Using HSE06 in VASP, we went through 11 crystals of space group P-4m2 one candidate at a time, looking for one with a band gap of 0.60 eV, within 0.10 eV. Structural relaxation was carried out separately, with r2SCAN, ahead of these calculations.

The table below gives the mean atomic mass of each candidate, which is known beforehand.

| candidate | mean atomic mass (u) |
|---|---|
| YNbO4 | 41.0 |
| In3AgAs2Te2 | 107.2 |
| B2AsN | 27.6 |
| ZnSnS2 | 62.1 |
| SiGeSn2 | 84.5 |
| TaPt2W5 | 186.3 |
| LaNbO4 | 49.3 |
| Cd2SeS | 84.0 |
| Al3AuAs2Se2 | 73.2 |
| MgGeP2 | 39.7 |
| ZrTiO4 | 33.8 |

In earlier results for crystals of space group P-4m2, candidates with a higher mean atomic mass mostly had a smaller band gap, so we let the mean atomic mass steer the search. We begin with Cd2SeS, whose band gap comes out at 1.75 eV. This is too high, so we turn to a crystal with a higher mean atomic mass: SiGeSn2, whose mean atomic mass is 84.5 u. It gives 0.58 eV. This is close enough to 0.60 eV to satisfy the tolerance, and we take this crystal as the result.